I am searching 10 crystals of space group Cm for a band gap of 1.745 eV, within 0.060 eV, calculating one candidate at a time with r2SCAN in GPAW. From earlier calculations I already have the formation energy of each candidate:

```
candidate,formation energy (eV/atom)
Si4GeSn2C,0.2909
AlGa3SbAs3,-0.4160
Al2In4Sb3As3,-0.3125
TaNb3As2P2,-0.9208
Si5Ge4SnC2,0.2304
Al3In2As4P,-0.5372
Si6GeSn2C3,0.3652
AlGa4InSb6,-0.2401
ScAl2InS6,-1.3308
AlGa2BSb4,-0.0176
```

Among crystals of space group Cm, a higher formation energy has mostly gone with a smaller band gap in earlier results, so I let that guide the choice.

For Si5Ge4SnC2, the first candidate, the result is 0.000 eV.

Too low. I moved to ScAl2InS6, whose formation energy is lower (-1.3308 eV/atom), and got 1.767 eV.

That matches 1.745 eV within tolerance, so I have my crystal.